Problem: 9 crystals of space group P4/mmm are candidates for a band gap of 0.57 eV, within 0.10 eV. We calculate them one by one with PBE0 in PySCF. Structures: relaxed with PBEsol before the calculations reported here.

For each candidate, the mean atomic mass is given:

| candidate | mean atomic mass (u) |
|---|---|
| SnPbSe2 | 121.0 |
| TlPbI2Cl | 140.2 |
| K2PtBr4 | 84.7 |
| SnPb3S4 | 108.6 |
| ScAlN2 | 25.0 |
| SrSnTe2 | 115.4 |
| K2PdBr4 | 72.0 |
| K2ICl | 60.1 |
| CsRbH2 | 55.1 |

Guide: in earlier results for crystals of space group P4/mmm, the band gap is mostly smaller where the mean atomic mass is higher. Candidate 1 is ScAlN2, which gives 2.48 eV. Since the value is too high, K2PdBr4 follows, its mean atomic mass being higher at 72.0 u. It yields 3.26 eV. K2PdBr4 goes the wrong way, contrary to the rule of thumb. So mean atomic mass is not the whole story. We go on. Since the value is too high, SnPbSe2 follows, its mean atomic mass being higher at 121.0 u. It yields 0.55 eV. Its value matches 0.57 eV within the tolerance, so this is the crystal looked for.